# The share of Hg replaced by Cd at which HgTe (zinc blende) reaches the target density

The aim is to find the share of Hg replaced by Cd at which HgTe (zinc blende) has a density of 6.808 g/cm³, to within 0.100 g/cm³. Each run uses PBEsol in the unnamed plane-wave code. Runs can be performed at 0, 25, 50, 75 and 100 % and at no other settings.

Run one is made at 100 % and gives 5.835 g/cm³. A value too low at the extreme setting leaves settings on one side only. Of these, 50 % comes next. Its result is 6.867 g/cm³. With the target at 6.808 g/cm³, the result falls within the tolerance. The search therefore stops. For exactly 6.808 g/cm³, interpolation between the runs suggests a setting of about 52.9 %.